We search 14 films with (11-20) faces for one with an ionisation energy of 5.618 eV within 0.070 eV, calculating ionisation energy with RPBE+D3 in GPAW for one candidate at a time. The calculations used structures relaxed at the PBEsol level.

Previously calculated band gaps for all candidates are as follows.

| candidate | crystal structure | film | band gap (eV) |
|---|---|---|---|
| AlAs(11-20) | wurtzite | 4.0 Å | 2.1 |
| Sn(11-20) | R-3 | 7.0 Å, H-capped | 0.8 |
| CdSiCS(11-20) | P3m1 | 10.0 Å | 0.9 |
| GaAlAs2(11-20) | R3m | 10.0 Å | 0.8 |
| Al2SbP(11-20) | P3m1 | 12.3 Å | 0.9 |
| GaP(11-20) | wurtzite | 5.7 Å | 1.2 |
| GaIn2Sb3(11-20) | P3m1 | 9.0 Å | 0.8 |
| GaInAsN(11-20) | P3m1 | 7.5 Å | 0.7 |
| GaInSbN(11-20) | P3m1 | 3.9 Å | 1.6 |
| SrCaF4(11-20) | R-3m | 4.0 Å | 5.7 |
| Ag2IBr(11-20) | R3m | 6.7 Å | 2.0 |
| CdZnS2(11-20) | R3m | 7.9 Å | 2.1 |
| SrPbF4(11-20) | R-3m | 8.3 Å | 4.9 |
| KSr2AsI2(11-20) | P-6m2 | 9.0 Å | 0.8 |

Candidates are ordered using a trend found earlier for films with (11-20) faces, in which a larger band gap mostly goes with a higher ionisation energy.

The first calculation, for GaInSbN(11-20), yields 4.654 eV. The value falls short of the target. AlAs(11-20), whose band gap is larger at 2.1 eV, is calculated next. It gives 5.639 eV. This crystal is therefore identified as the one sought, and no further candidates are examined.